Target: a lattice parameter a of 6.6146 Å, within 0.0500 Å, among 11 crystals with the Heusler structure. Candidates are run one by one with PET-MAD-S 1.6 in UPET. The table gives the known mean atomic mass for every candidate.

```
candidate	mean atomic mass (u)
CuPt2Pb	165.2
TaAlRu2	102.5
Zn2AgAu	108.9
LaCdHg2	163.1
ScAuHg2	160.8
LaInAg2	117.4
HfInCu2	105.1
AlGaNi2	53.5
TiTaCu2	89.0
ScAg2Au	114.4
Al2NiRu	53.4
```

Earlier results show a pattern for crystals with the Heusler structure. Those with a higher mean atomic mass mostly also have a larger lattice parameter a, which guides the next pick.

Calculated first, TiTaCu2 has a lattice parameter a of 6.1526 Å. Below the target. A higher mean atomic mass is tried with ScAg2Au (114.4 u), which gives 6.6102 Å. This is the crystal that was sought, and the search ends.